We search 13 crystals with the half-Heusler structure that contain phosphorus for a Young's modulus of 96.0 GPa, within 6.0 GPa. Each candidate is calculated in turn with PBEsol in VASP. The following table lists the formation energy of the candidates. All values come from earlier calculations.

\begin{tabular}{lr}
\hline
candidate & formation energy (eV/atom) \\
\hline
NbRuP & -0.59 \\
ZrCoP & -1.06 \\
NaSrP & -0.79 \\
LiCdP & -0.47 \\
LiZnP & -0.55 \\
HfRhP & -1.04 \\
LiMgP & -0.77 \\
NaZnP & -0.22 \\
TaRuP & -0.53 \\
LiHgP & -0.33 \\
MgNiP & -0.47 \\
ScNiP & -1.11 \\
ZnCuP & -0.09 \\
\hline
\end{tabular}

Among crystals with the half-Heusler structure that contain phosphorus, earlier results link a higher formation energy to a lower Young's modulus in most cases. This guides the search.

1. The search begins with ZrCoP, which gives a Young's modulus of 230.4 GPa.
2. Too high. The next candidate should have a higher formation energy. LiHgP, at -0.33 eV/atom, gives 88.8 GPa.
3. Since the result is too low, LiCdP comes next. Its formation energy of -0.47 eV/atom is lower. The calculation gives 97.2 GPa.

The crystal matches the target within the tolerance. The search ends.